Selecting from crystals of space group P3m1 by mean nearest-neighbour distance

We seek, among 9 crystals of space group P3m1, a crystal whose mean nearest-neighbour distance is 2.19 Å to within 0.02 Å. Each candidate is calculated in turn using PBEsol in VASP. Known values of the mean atomic mass for the candidates are as follows.

| candidate | mean atomic mass (u) |
|---|---|
| Co4Ag5Sn3 | 94.3 |
| NbAlN2 | 37.0 |
| In2Co2NiAu | 100.5 |
| HfTi2MoN4 | 53.3 |
| Zn3HgTe4 | 113.4 |
| CoHgSeO | 88.6 |
| Nb6WC2O5 | 60.4 |
| GaBP2 | 35.6 |
| Al2In4Sb3As3 | 91.9 |

Among crystals of space group P3m1, a higher mean atomic mass mostly goes with a larger mean nearest-neighbour distance, according to earlier results. The search uses this rule.

1. We begin with Co4Ag5Sn3 and obtain 2.59 Å.
2. The result exceeds the target. We therefore choose HfTi2MoN4, whose mean atomic mass is lower (53.3 u), and obtain 2.13 Å.
3. Linear estimate from the last two points: a mean atomic mass of about 58.6 u. The closest remaining candidate is Nb6WC2O5, at 60.4 u, which gives 2.20 Å.

The condition is satisfied, and the search is complete after three runs.